**Crystals that contain strontium: search by formation energy**

This page follows a search among 13 crystals that contain strontium for a formation energy of -1.1173 eV/atom, within 0.1000 eV/atom. Each candidate gets its own PBE calculation in VASP.

Earlier calculations give the volume per atom for every candidate, as the following table shows.

| candidate | structure | volume per atom (Å³) |
|---|---|---|
| Sr2MnCoO6 | P4/mmm | 11.32 |
| Sr2HfTiO6 | Pmm2 | 13.38 |
| SrTi2SnS6 | P4/mmm | 21.61 |
| SrCaTi2O6 | P4/mmm | 11.99 |
| Sr2Bi2BrClO4 | Amm2 | 21.58 |
| Ba3SrBiSb | Pmmm | 44.08 |
| BaSrAs4O12 | P2/m | 13.61 |
| SrSi | Cmcm | 27.77 |
| CsSrBr3 | Pnma | 42.39 |
| SrTiNi2Sb2 | R3m | 21.70 |
| Sr3FeSn2Sb | Cmce | 33.77 |
| SrZrAg2Se4 | Cmm2 | 25.95 |
| BaSrMgTeO6 | F-43m | 13.44 |

We choose candidates using a trend from earlier results for crystals that contain strontium: where the volume per atom is larger, the formation energy is mostly higher.

First comes SrSi, with a result of -0.4683 eV/atom.

This is too high, so we move to a crystal with a smaller volume per atom: Sr2Bi2BrClO4, with 21.58 Å³. It gives -2.0058 eV/atom.

From the last two points, a straight line gave about 25.16 Å³ for the volume per atom at the target. SrZrAg2Se4, with 25.95 Å³, was nearest among those left and gave -1.0077 eV/atom.

Fitting a straight line to the last two results gives about 25.47 Å³ for the volume per atom. The closest candidate left is SrTiNi2Sb2 (21.70 Å³), which yields -0.6006 eV/atom.

The result for SrTiNi2Sb2 moves away from the target, against the rule of thumb, so the volume per atom does not decide everything. We need a lower result, so we take SrTi2SnS6, with a smaller volume per atom of 21.61 Å³. The calculation gives -1.0808 eV/atom.

That makes this crystal the one we want, and we stop here.